Mean nearest-neighbour distance across crystals of space group Amm2

The question is which of 10 crystals of space group Amm2 has a mean nearest-neighbour distance of 2.07 Å, within 0.02 Å. I calculated the mean nearest-neighbour distance for one candidate at a time, with MACE-MPA-0 in MACE. The mean atomic mass is already known for each candidate. Here it is:

| candidate | mean atomic mass (u) |
|---|---|
| Ti2VMn2Zn3 | 56.59 |
| Zr2SiSnO8 | 38.10 |
| CaZr3Pb2O9 | 58.14 |
| Li4Cu4As3P | 44.81 |
| SiSn3C4 | 54.03 |
| K2Ta2P3Cl3 | 63.94 |
| Ni4Si3Ge | 48.96 |
| Sr2ZrHfO6 | 54.09 |
| Ti4V4CN7 | 31.58 |
| NaLaTi2O6 | 35.36 |

The choice was guided by earlier results for crystals of space group Amm2. In those, a higher mean atomic mass mostly came with a larger mean nearest-neighbour distance. I started with Li4Cu4As3P, which gives 2.48 Å. That is too high. So the next candidate has a lower mean atomic mass: Ti4V4CN7, at 31.58 u. It gives 2.06 Å. This is the one. The search among the crystals stops here.